## Finding the strain along [010] under uniaxial stress at which WMo3S8 (Cm) reached the transverse strain we wanted

We used SIESTA with vdW-DF-cx to work out which strain along [010] under uniaxial stress gave WMo3S8 (Cm) a transverse strain of 0.46 %, allowing 0.05 % either way. Only the settings -2, -1, +1 and +2 % are admissible for the calculations.

Our first try was at +2 %, which came out at −0.48 %. At this point the value was too low. We knew that a crystal that is stretched in one direction usually shrinks across it, so we moved to −1 %, which gave 0.23 %. Going by a straight line through the two latest results, the target sat at roughly −2.0 %. The closest setting on offer was −2 %, which came out at 0.45 %. That landed within the tolerance, which ended the search.